**Dependence of the formation energy of Na2CrO4 (Cmcm) on share of Na replaced by Li**

The aim is to find the share of Na replaced by Li at which the formation energy of Na2CrO4 (Cmcm) reaches -1.9867 eV/atom, within 0.0020 eV/atom. Calculations with PBEsol in ABINIT 10.8.3 are used to answer this. Calculations are available only at 0, 25, 50, 75 and 100 %, so the question can be answered only for these settings.

Starting at 0 %, the calculation returns -1.9804 eV/atom.

Because the opening run at the extreme end of the range already produced a value above the target, the search could move in one direction only. At 25 % the result was -1.9853 eV/atom.

That value is acceptable, and the search is complete.